Which pressure gives ZnPbS2 (R-3m) the lattice parameter c I want

At which pressure does the lattice parameter c of ZnPbS2 (R-3m) reach 19.54 Å, within 0.02 Å? I answered this with PW91 calculations in GPAW 26.7.0. The only settings available for runs are 0, 2, 4 and 6 GPa.

I began with 6 GPa and got 19.16 Å. The result so far is too low. Since pressure usually shortens the lattice parameters, I moved to 2 GPa, which gives 19.40 Å. The linear estimate from the last two points is about -0.3 GPa. I ran the closest available setting, 0 GPa, and got 19.55 Å. That is close enough to 19.54 Å, so I ended the search here.